Calculations with PBEsol, run in VASP, are used here to find the strain along [1-100] under uniaxial stress that brings the Fermi velocity of PdBi (NiAs type) to 8.37 ×10⁵ m/s within 0.02 ×10⁵ m/s. The search is confined to 0, +0.8, +1.6 and +2.4 %, as these are the only settings at which runs can be made.

At 0 %, the starting point, the result is 8.55 ×10⁵ m/s.

With the first run at a limit of the range and its value too high, the remaining candidates all lie on one side. Trying +1.6 % next gives 8.40 ×10⁵ m/s.

Closer, but not close enough. Pushing on to +2.4 % gives 8.32 ×10⁵ m/s.

Neither +1.6 % nor +2.4 % lands within the tolerance, although these neighbouring settings give results on either side of 8.37 ×10⁵ m/s. The nearer one is +1.6 %, with 8.40 ×10⁵ m/s. Interpolating in a straight line, the target would be reached at about +1.90 %.

All the runs mentioned so far appear in the table below, listed in the order in which they were made.

| strain (%) | mean Fermi velocity (×10⁵ m/s) |
|---|---|
| 0 | 8.55 |
| 1.6 | 8.40 |
| 2.4 | 8.32 |